### Screening of crystals that contain tin for a given band gap

We ask which of 14 crystals that contain tin has a band gap of 0.54 eV, within 0.07 eV. We compute the band gap for one candidate at a time with rVV10 in Quantum ESPRESSO 7.5.

The following table lists the mean nearest-neighbour distance of every candidate from earlier calculations.

```
candidate	structure	mean nearest-neighbour distance (Å)
ScGeSnSbSe5	P3m1	2.817
SnCl4	P2/c	2.438
Sn2SeS3	P3m1	2.651
ScSn2SbSe5	P3m1	2.858
SnH22C16Br6N2F2	P-1	1.339
SnO2	Pa-3	2.117
SiSn3	P3m1	2.708
ScSn2SbTe5	P3m1	3.051
Ge3SnTe2Se2	Pm	2.744
SiSnTe	P4/nmm	2.964
GeSnO4	Cmmm	1.958
SnSiO4	Cmmm	1.860
GeSnSe2	Pmc2_1	2.656
SnBiSbS4	R3m	2.817
```

Earlier results for crystals that contain tin show that a larger mean nearest-neighbour distance mostly goes with a smaller band gap. This trend guides the choice of candidates.

We compute Sn2SeS3 first and obtain 0.73 eV. Since the value is above the target, we try ScGeSnSbSe5, with a larger mean nearest-neighbour distance of 2.817 Å. This gives 0.50 eV. The target, 0.54 eV, is thus met by this crystal. In total the search took two runs.